### Among crystals of two elements, a crystal with the right band gap

Among 9 crystals of two elements, the search looks for one whose band gap comes to 5.573 eV, give or take 0.200 eV, calculating candidates one by one with PBE in Elk. The structures themselves were not optimized in this step but had already been relaxed with LDA.

The table below lists the mean atomic mass of each candidate, which is already known.

```
candidate,mean atomic mass (u)
SrO (P6_3/mmc),51.8
SrPd5 (P6/mmm),103.3
TaC (rock salt),96.5
TaC (WC type),96.5
Ni2B (I4/mcm),42.7
HfO2 (I4_1/amd),70.2
SiGe (zinc blende),50.4
SiO2 (rutile),20.0
SiC (R-3m),20.0
```

The choice is guided by a trend seen in earlier results for crystals of two elements: those with a higher mean atomic mass mostly have a smaller band gap.

The calculation begins with TaC (rock salt) and returns 0.000 eV. Since the value is below the target, the search moves to a crystal with a lower mean atomic mass, namely SiO2 (20.0 u), which gives 5.662 eV. This result is close enough to the target of 5.573 eV, which makes this crystal the one sought.